The aim is to find the biaxial strain in the (001) plane that brings the in-plane stress of BaSrTiNbO6 (P4mm) to 4.976 GPa, within 1.000 GPa. Each run is a PBEsol calculation in VASP. For reference, the available settings are -2.4, -1.2, +1.2 and +2.4 %, and no others.

We begin at -2.4 %, which gives -10.831 GPa. The current value is too low. From physics, more stretching needs more tensile stress, so the search steps to -1.2 %. This gives -5.071 GPa. A straight line through the last two runs reaches the target at about +0.9 %. The nearest available setting is +1.2 %, which gives 4.468 GPa. This falls within the tolerance, so the search is complete.